The question here is at which number of layers the electron affinity of ZrS2 (CdI2 type) reaches 5.58 eV, within 0.01 eV. We answer it with rev-vdW-DF2 calculations in VASP. We can run the calculation at 1, 2, 3 and 5 layers, and at no other setting.

The first run, at 3 layers, gives 5.56 eV.

The result lies below the target, but a single run says nothing about the direction. A second run at 5 layers gives 5.58 eV. That is close enough to the target of 5.58 eV, and the search stops after two runs.